Objective: identify which of 10 crystals of three elements has an effective hole mass of 1.00 mₑ, within 0.05 mₑ. The effective hole mass is calculated for one candidate at a time with WC in GPAW.

Earlier calculations give the following values of minimum direct gap for the candidates.

```json
[
  {"candidate": "Mg4PCl5 (P-62m)", "minimum direct gap (eV)": 2.8},
  {"candidate": "Al2CdS4 (spinel)", "minimum direct gap (eV)": 2.5},
  {"candidate": "YScO3 (P3m1)", "minimum direct gap (eV)": 4.1},
  {"candidate": "ScGaO3 (R-3c)", "minimum direct gap (eV)": 3.8},
  {"candidate": "Al3AsP2 (P3m1)", "minimum direct gap (eV)": 2.3},
  {"candidate": "AlGaO3 (R3c)", "minimum direct gap (eV)": 3.8},
  {"candidate": "TaFeSb (half-Heusler)", "minimum direct gap (eV)": 1.5},
  {"candidate": "Sr3SeO2 (P-3m1)", "minimum direct gap (eV)": 1.8},
  {"candidate": "SrAg2S2 (P-3m1)", "minimum direct gap (eV)": 0.7},
  {"candidate": "SrPH (R3m)", "minimum direct gap (eV)": 1.6}
]
```

Among crystals of three elements, a larger minimum direct gap has mostly gone with a larger effective hole mass in earlier results. The next candidate is chosen on this basis.

For SrPH, the first crystal calculated, the effective hole mass comes out as 0.30 mₑ. To raise the result, Al2CdS4 is chosen, whose minimum direct gap is larger (2.5 eV). Its value is 0.65 mₑ. Since the value falls short of the target, the search moves to a larger minimum direct gap. ScGaO3, at 3.8 eV, gives 1.02 mₑ. This is the crystal that was looked for. No further candidates are examined.